**On the biaxial strain in the (110) plane required for a given mean nearest-neighbour distance in TiVO4 (I-4m2)**

The question addressed here is what biaxial strain in the (110) plane gives TiVO4 (I-4m2) a mean nearest-neighbour distance of 1.9370 Å, allowing a deviation of 0.0005 Å. It is answered by calculations with SevenNet-l3i5 in SevenNet 0.13.0. Results can be obtained at -2, -1, 0, +1 and +2 %, but not at intermediate or further settings.

Starting at 0 %, the calculation returns 1.9393 Å.

The result up to this point is too high. Given that stretching a crystal usually moves its atoms apart, the setting -1 % is taken next, and it gives 1.9371 Å. This agrees with the target of 1.9370 Å within the tolerance, and the search ends after two runs.